### Screening of crystals that contain fluorine for a target band gap

To identify a crystal with a band gap of 3.163 eV (tolerance 0.200 eV) among 13 crystals that contain fluorine, PBEsol calculations were run in CP2K for one candidate at a time.

The mean atomic mass was already known for every candidate and is listed below.

```
candidate         structure  mean atomic mass (u)
ZrSiN2F2               Fdd2                    31
LuYCl3F3               Fmm2                    53
KNaF2                  R-3m                    25
LiAlF4                P-43m                    18
CsCdF3     cubic perovskite                    60
SrF2               fluorite                    42
MgF2                   Pa-3                    21
KIF4                 I4/mcm                    40
BaHgF4                 R-3m                    69
LuYCl5F                I4mm                    58
KAl2TlF8               Cmmm                    37
NbAsF                  Cmmm                    62
NaHF2                  R-3m                    15
```

Among crystals that contain fluorine, earlier results showed that the band gap was mostly smaller where the mean atomic mass was higher, and candidates were chosen accordingly.

Starting with NaHF2, we obtained 6.827 eV. As the last result was too high, the search moved to a higher mean atomic mass and took SrF2 (42 u), giving 6.739 eV. The next candidate, NbAsF, was chosen for its higher mean atomic mass of 62 u, because the previous value was too high. It gave 0.000 eV. A straight line through the last two results placed the target at a mean atomic mass of about 53 u. Of the remaining candidates, LuYCl3F3 came closest (53 u) and gave 4.169 eV. According to a linear estimate, the target corresponded to a mean atomic mass of about 55 u. The next candidate was LuYCl5F (58 u), which gave 3.676 eV. The straight line through the previous two results reached the target at a mean atomic mass of about 63 u. Among those left, CsCdF3 was nearest, at 60 u, and its result was 3.103 eV. This crystal was therefore the one sought, and the search ended.